### Which pressure gives Ga4As3P (P3m1) the change in volume per atom we want?

The task is to find the pressure at which Ga4As3P (P3m1) has a change in volume per atom of -4.13 %, within 0.30 %. I use PBE in ABINIT for the calculations. For this exercise, runs are possible at 1.5, 3, 4.5 and 6 GPa only.

I start at 1.5 GPa and get -2.20 %.

Because the first setting was already the last one available in its direction, a value that is too high leaves me with one side to search. I pick 4.5 GPa and obtain -5.89 %.

A straight line through the last two runs reaches the target at about 3.1 GPa. The nearest setting available is 3 GPa, and it gives -4.13 %.

With -4.13 % at 3 GPa, I have reached -4.13 % within the tolerance, after three runs.